This section reports on a search for the biaxial strain in the (001) plane at which WMoSb2P2 (Cm) attains a mean nearest-neighbour distance of 2.4725 Å, with a tolerance of 0.0020 Å. All runs use PBEsol in VASP. Runs are possible at -2.4, -1.2, 0, +1.2 and +2.4 % and at no other settings.

The initial run was made at 0 % and produced 2.4941 Å. Because stretching a crystal usually moves its atoms apart, a value that is too high indicates which side of the range to pursue. The run at -1.2 % was chosen on that basis and yields 2.4836 Å.

On a straight-line estimate through the last two results, the target lies at about -2.5 %. The next run was therefore made at -2.4 %, the nearest possible setting, and gave 2.4737 Å. The tolerance is met, and the search is accordingly closed.